We look among 13 crystals that contain nitrogen for one with an effective hole mass of 0.80 mₑ, within 0.03 mₑ. The effective hole mass is calculated for one candidate at a time, with PBEsol in VASP. The table lists the band gap of each candidate, taken from earlier calculations.

| candidate | structure | band gap (eV) |
|---|---|---|
| B2PN | I-42d | 2.20 |
| K2Zr2Au2PN3 | Fmm2 | 0.42 |
| Sc4Ga3N7 | Cm | 1.11 |
| Al2GaIn2N5 | C2 | 1.44 |
| YScInN3 | I4mm | 0.56 |
| Li2GeSnN2O2 | Pc | 2.23 |
| GaInB2N4 | Pm | 0.68 |
| YSc2AlN4 | Cccm | 0.30 |
| Hf3Si3N8 | P31c | 2.29 |
| YAl3InN5 | Imm2 | 1.40 |
| B3P2C6N | P1 | 1.46 |
| YGa2In3N6 | P3m1 | 0.55 |
| ScIn3B2N6 | Cm | 0.51 |

The choice follows a trend from earlier results for crystals that contain nitrogen: where the band gap is larger, the effective hole mass is mostly larger.

The first candidate is Al2GaIn2N5. Its effective hole mass comes out at 0.47 mₑ.

Since this is too low, a crystal with a larger band gap is taken next: B2PN, with a band gap of 2.20 eV, which gives 0.81 mₑ.

The result is close enough to 0.80 mₑ, so this is the crystal looked for.